At what biaxial strain in the (11-20) plane does the minimum direct gap of BaTiO3 (R3m) reach 3.31 eV, to within 0.02 eV? In this example we answer that question with r2SCAN calculations in the unnamed code. Only the following settings are available for the runs: -1.6, -0.8, 0, +0.8 and +1.6 %.

Our first calculation is at 0 %. The result is 3.26 eV. This is below the target. To see which way to move, we need a second run, so we try -0.8 % and get 3.11 eV.

That step took us away from the target, so the next run is at +1.6 %, on the other side. This gives 3.44 eV. A linear estimate from the last two runs points to about +0.65 %. The nearest setting we can use is +0.8 %, and it gives 3.35 eV. So no available setting is close enough. The target of 3.31 eV lies between the results of the neighbouring settings 0 % and +0.8 %, both outside the tolerance. We report +0.8 % as the closest, with 3.35 eV, and note that a straight line between the two results reaches the target at about +0.44 %.